Search for the strain along [010] under uniaxial stress that gives TiMo (Cmmm) the wanted Fermi velocity

At which strain along [010] under uniaxial stress does the Fermi velocity of TiMo (Cmmm) reach 4.753 ×10⁵ m/s, within 0.008 ×10⁵ m/s? This was determined with LDA calculations in SIESTA. Only the settings -0.5, 0, +0.5 and +1 % were accessible in the calculations.

The search begins at 0 %, where the result is 4.798 ×10⁵ m/s.

To see which way to move from a value that is too high, the setting is changed to +1 %, where the result is 4.909 ×10⁵ m/s.

Next, -0.5 % is chosen as the available setting nearest to -0.41 %, where a straight line through the last two results meets the target. It gives 4.758 ×10⁵ m/s.

This lies within the tolerance, so the search ends here.